Screening crystals that contain cadmium by effective electron mass

The search covers 12 crystals that contain cadmium and seeks an effective electron mass of 0.21 mₑ, within 0.01 mₑ. Each step is one WC calculation in FLEUR. Structures had been relaxed with PBEsol before these calculations.

Table: minimum direct gap for each candidate, from earlier calculations.

| candidate | structure | minimum direct gap (eV) |
|---|---|---|
| Cd2SeS | P-4m2 | 0.7 |
| MgCdSeS | R3m | 1.6 |
| CdF2 | fluorite | 3.4 |
| KCdP | P4/nmm | 0.6 |
| ZnCd2Te2Se | I-4m2 | 0.5 |
| BeCdSeS | R3m | 1.8 |
| CdS | wurtzite | 1.1 |
| CdSe | wurtzite | 0.5 |
| ZnCdTeSe | Pmm2 | 0.5 |
| Be5CdSe6 | P3m1 | 1.4 |
| ZnCdGe2O6 | R3 | 2.0 |
| Cd2TeSe | P-4m2 | 0.4 |

In earlier results for crystals that contain cadmium, minimum direct gaps and effective electron masses mostly rise together. A larger minimum direct gap thus suggests a larger effective electron mass.

Starting with ZnCd2Te2Se, the calculation gives 0.05 mₑ. The value falls short of the target, so the choice moves to a larger minimum direct gap. BeCdSeS (1.8 eV) gives 0.18 mₑ. Drawing a straight line through the last two results gives a minimum direct gap of about 2.1 eV. The closest remaining crystal is ZnCdGe2O6, at 2.0 eV, with 0.21 mₑ. This matches the target of 0.21 mₑ, so this crystal is the one sought. The search ends after three runs.